Screening barium-doped crystals for a target change in volume per atom

Which of 14 barium-doped crystals has a change in volume per atom of -3.852 %, within 0.200 %? We calculate the change in volume per atom with PBEsol in the unnamed code, one candidate at a time. The following table collects the distance to the site's neighbours of the candidates, as obtained in earlier calculations.

```
candidate,crystal structure,defect,mean distance to neighbours (Å)
LiLa2FeO6,R-3,"Ba-doped, cell of 40 atoms",2.72
SrNb3O6,R3m,"Ba-doped, cell of 70 atoms",2.68
Cs2SeBr6,Fm-3m,"Ba-doped, cell of 36 atoms",3.58
Hf3N4,I-43d,"Ba-doped, cell of 28 atoms",2.60
Na2PS3,C2/m,"Ba-doped, cell of 36 atoms",3.05
LaIr3Ge2,P6/mmm,"Ba-doped, cell of 36 atoms",3.43
LaRu3Si2,P6/mmm,"Ba-doped, cell of 54 atoms",3.41
Y2O3,Ia-3,"Ba-doped, cell of 40 atoms",2.55
KNbO3,P4mm,"Ba-doped, cell of 40 atoms",2.81
Y2ScGaN4,R3m,"Ba-doped, cell of 32 atoms",2.56
CaAl2Ni3,P6/mmm,"Ba-doped, cell of 36 atoms",3.22
ThAu,Cmcm,"Ba-doped, cell of 24 atoms",3.26
HfSiO4,I4_1/amd,"Ba-doped, cell of 48 atoms",2.47
AcN,wurtzite,"Ba-doped, cell of 36 atoms",2.70
```

We can use a trend from earlier results for barium-doped crystals: those with a larger distance to the site's neighbours mostly show a smaller change in volume per atom.

1. Ba-doped KNbO3 is the first candidate. Its result is -0.345 %.
2. Because the last result is too high, the next choice is Ba-doped ThAu, a crystal with a larger distance to the site's neighbours (3.26 Å). It gives 1.667 %.
3. This goes against the rule: Ba-doped ThAu is further from the target, not closer. The distance to the site's neighbours evidently does not decide everything, and the search goes on. Because the last result is too high, the next choice is Ba-doped Cs2SeBr6, a crystal with a larger distance to the site's neighbours (3.58 Å). It gives -3.799 %.

This crystal meets the target within the tolerance, and no further candidates need to be checked.